We look for the share of Cs replaced by Rb that brings the lattice parameter c of Cs4Au7Sn2 (R-3m) to 29.3047 Å, within 0.0200 Å, using PBEsol calculations in VASP 6.6.1. The accessible settings are limited to 0, 25, 50, 75 and 100 %.

At 75 % the first run gives 28.9528 Å.

The result falls short of the target. A second run, at 25 %, shows the direction and gives 29.1388 Å.

The change was in the right direction but too small, so the next run is further on, at 0 %. It gives 29.2938 Å.

The result is close enough to 29.3047 Å, and the search is complete after three runs.